# AlIn2BN4 (I-4): setting the mean nearest-neighbour distance by biaxial strain in the (001) plane

For AlIn2BN4 (I-4), we search for the biaxial strain in the (001) plane that gives a mean nearest-neighbour distance of 1.777 Å, with a tolerance of 0.001 Å. The calculations use PBE+D4 in the unnamed plane-wave code. Runs can only be done at the following settings: -2, -1, 0, +1 and +2 %.

The first run, at 0 %, gives 1.788 Å. A value that is too high has to be corrected, and because stretching a crystal usually moves its atoms apart, the correction means going to -2 %. That run gives 1.777 Å. With 1.777 Å at -2 %, we are within tolerance, so the search ends here after two runs.